## Determination of the thickness of a film with (10-10) faces at which CdTe (wurtzite) attains a given ionisation energy

The ionisation energy of CdTe (wurtzite) is to be brought to 5.460 eV, with a tolerance of 0.005 eV, by varying the thickness of a film with (10-10) faces. All values are obtained from LDA calculations in VASP. The crystal structures had been relaxed with PBEsol before these calculations were made. Only a limited set of settings is available for the calculations, namely 4, 7.9, 11.9 and 15.9 Å.

The first run, at 11.9 Å, gives 5.438 eV. The value falls short of the target, but one run does not show which way to go. A further run at 7.9 Å is made, and 5.463 eV is obtained. The required value, 5.460 eV, is reproduced within the tolerance, and the search is concluded.